## NaCoO2 (R-3m): finding the pressure that gives a chosen band gap

We seek the pressure at which the band gap of NaCoO2 (R-3m) comes to 0.86 eV, within 0.01 eV. Each run is a calculation with PBEsol in VASP 6.6.1. The available runs are limited to 0, 2.5, 5, 7.5 and 10 GPa.

At 0 GPa, the calculation yields 0.83 eV.

With the first run at the edge of the range and its value too low, one side of the range is closed. The next run is at 2.5 GPa. Its value is 0.86 eV. The result falls within the tolerance around the target. The search is complete after two runs.